### Target band gap among crystals of space group P-3m1

A band gap of 3.05 eV, within 0.20 eV, is looked for among 9 crystals of space group P-3m1. Candidates are calculated singly with r2SCAN+D3(BJ) in GPAW 26.7.0. The crystal structures had been relaxed with PBE+D3(BJ) before these calculations. For each candidate, the mean atomic mass is known beforehand. These values are listed here.

| candidate | mean atomic mass (u) |
|---|---|
| CdI2 | 122.07 |
| Ga2SeS | 62.62 |
| Li2MgO2 | 14.04 |
| CuB2I8 | 100.03 |
| Sn2Se3S | 84.40 |
| MgB2Cl8 | 29.96 |
| Ge2P2Te | 66.96 |
| GaInS2 | 62.17 |
| MgB2F8 | 17.99 |

The candidates were chosen with the help of a trend seen in earlier results for crystals of space group P-3m1: where the mean atomic mass is higher, the band gap is mostly smaller.

1. The search is started with GaInS2. Its band gap is found to be 1.42 eV.
2. With the result below the target, MgB2F8 is calculated next, as its mean atomic mass of 17.99 u is lower. This yields 9.01 eV.
3. Too high a value is found, so the search moves to a higher mean atomic mass. For MgB2Cl8, with 29.96 u, 4.08 eV is obtained.

Search outcome: no match. According to the guiding rule and the values computed so far, the wanted crystal should have a mean atomic mass in the range 29.96 u to 62.17 u. No candidate left untested falls within this range. The closest value, 4.08 eV, was given by MgB2Cl8.